# Finding a crystal with a chosen electron affinity among films that contain oxygen

This section records a search among 15 films that contain oxygen for one with an electron affinity of 2.058 eV, with a tolerance of 0.100 eV. Candidates are calculated one after another with HSE06@PBE using GPAW. The geometries were taken from an earlier relaxation with PBEsol. Earlier calculations provide the band gap of every candidate, as listed in the following table.

| candidate | crystal structure | film | band gap (eV) |
|---|---|---|---|
| HfSiO4(110) | F-43m | 8.7 Å | 2.52 |
| Mg2Zn2Se3O(11-20) | – | 8 Å, O at the surface | 3.23 |
| Mg2SiSnO6(100) | – | 10 Å, Sn at the surface | 4.18 |
| Y2O3(0001) | P-3m1 | 11.6 Å | 5.91 |
| Ge2N2O(110) | Cmc2_1 | 14.8 Å | 3.42 |
| Li2GeO3(110) | Cmc2_1 | 4.8 Å | 5.12 |
| MgZnCdO3(010) | Cm | 10.0 Å | 2.85 |
| Ga3NO3(0001) | P6_3/m | 4.7 Å | 2.13 |
| LaLuO3(11-20) | P3m1 | 7.5 Å | 4.37 |
| Al2O3(100) | – | 12 Å, Al at the surface | 6.21 |
| Lu2O3(0001) | P-3m1 | 17.2 Å | 5.64 |
| NaClO4(001) | Cmcm | 14.2 Å | 7.57 |
| YAlO3(11-20) | R-3c | 5.3 Å | 5.66 |
| GaHO2(010) | Pnma | 7.4 Å | 4.30 |
| Li2O(111) | antifluorite | 13.2 Å | 4.32 |

Previous work on films that contain oxygen shows that a larger band gap usually goes with a smaller electron affinity. Within films that contain oxygen, this serves as a guide when choosing which candidate to calculate.

1. For Li2GeO3(110), the first candidate, the electron affinity comes out at 2.167 eV.
2. Too high, so the search moves to a larger band gap. Lu2O3(0001), at 5.64 eV, yields 2.287 eV.
3. The value for Lu2O3(0001) departs from the target, contrary to expectation from its band gap. Other factors play a part, and the search proceeds. Since the result exceeds the target, Y2O3(0001) is chosen next for its larger band gap of 5.91 eV. Its value is 1.662 eV.
4. That falls short, so the next candidate is YAlO3(11-20), with a smaller band gap of 5.66 eV. The calculation gives 1.966 eV.

Being within the tolerance, this crystal satisfies the search, and no further candidates are examined.